**Search among crystals of two elements for a given elastic constant C11**

Among 10 crystals of two elements, we look for one with an elastic constant C11 of 74 GPa, to within 10 GPa. Candidates are calculated one after another with MACE-MPA-0 in MACE. Earlier calculations give the volume per atom for each candidate, as listed below.

| candidate | structure | volume per atom (Å³) |
|---|---|---|
| In5Ag | P4/mmm | 25.3 |
| PtBi | NiAs type | 23.6 |
| V13Ni3 | P4/mmm | 12.9 |
| TiW2 | CdI2 type | 16.1 |
| Co2Cu | CdI2 type | 11.3 |
| HgSn2 | fluorite | 29.8 |
| Ca3Cu8 | Im-3m | 17.3 |
| AlNi | CsCl type | 12.0 |
| TmSc | WC type | 27.3 |
| Ti3Mo | Fm-3m | 16.2 |

In earlier results for crystals of two elements, the volume per atom and the elastic constant C11 mostly move in opposite directions: a larger volume per atom, a lower elastic constant C11. This trend guides the search among the candidates.

1. For AlNi, the first candidate, the calculated elastic constant C11 is 214 GPa.
2. Since the value exceeds the target, we move to a larger volume per atom and take Ca3Cu8, whose volume per atom is 17.3 Å³. The result is 98 GPa.
3. Too high, so a larger volume per atom is chosen: PtBi, at 23.6 Å³. Result: 127 GPa.
4. PtBi breaks the rule of thumb: its result is further from the target. Other factors than the volume per atom matter here. The search continues. To lower the result, TmSc is taken next, with a larger volume per atom of 27.3 Å³. It gives 80 GPa.

The tolerance is met, and the search ends with this crystal.